Our task is to find the pressure for which the volume per atom of Ta2O5 (I4/mmm) comes to 18.734 Å³, allowing a deviation of 0.040 Å³. The calculations are done with PET-OMAD-S in UPET. Runs were not possible at arbitrary settings. We could use 0, 1.5, 3, 4.5 and 6 GPa and no others.

A first run at 0 GPa returns 18.819 Å³. The result so far is too high. Since pressure lowers the volume per atom, the next setting should lie on the side that corrects this, so we ran 1.5 GPa, which gave 18.628 Å³. Here the search stops without success. Settings 0 GPa and 1.5 GPa sit next to each other, and their results fall on either side of 18.734 Å³, but neither is close enough. The nearer one is 0 GPa, which gave 18.819 Å³. Drawing a straight line between the two results puts the target at roughly 0.7 GPa.